## Searching crystals that contain molybdenum for a target density of states near the Fermi level

The aim is to find, among 8 crystals that contain molybdenum, a crystal whose density of states near the Fermi level comes to 0.371 states/eV per atom within 0.010 states/eV per atom. The density of states near the Fermi level of one candidate at a time is calculated with LDA in Quantum ESPRESSO 7.5.

Values of the volume per atom for all candidates, taken from earlier calculations, appear in the following table.

| candidate | structure | volume per atom (Å³) |
|---|---|---|
| MoN | P6_3/mmc | 9.65 |
| ZrMoN2 | P4/mmm | 10.62 |
| Ga2FeMoGe2 | P-4m2 | 15.13 |
| Ta2MoCN2 | Amm2 | 10.98 |
| NbMoN2 | P-3m1 | 10.00 |
| Nb2W3Mo2 | C2/m | 15.71 |
| RuMo | P-3m1 | 14.14 |
| HfRu2MoN2 | P4mm | 12.10 |

Since earlier results for crystals that contain molybdenum show that those with a larger volume per atom mostly also have a higher density of states near the Fermi level, the volume per atom served as a guide in choosing the next candidate.

For Nb2W3Mo2, the first crystal tried, the result is 0.463 states/eV per atom.

Since the value lies above the target, the search moves to a smaller volume per atom and takes RuMo (14.14 Å³), which yields 0.873 states/eV per atom.

With RuMo, the result moved the wrong way despite the rule of thumb, so other factors besides the volume per atom play a part. The search is continued. Being above the target, this calls for a smaller volume per atom. The next candidate is therefore MoN, whose volume per atom of 9.65 Å³ leads to 0.371 states/eV per atom.

That result matches the target of 0.371 states/eV per atom, so this crystal is the one that was sought.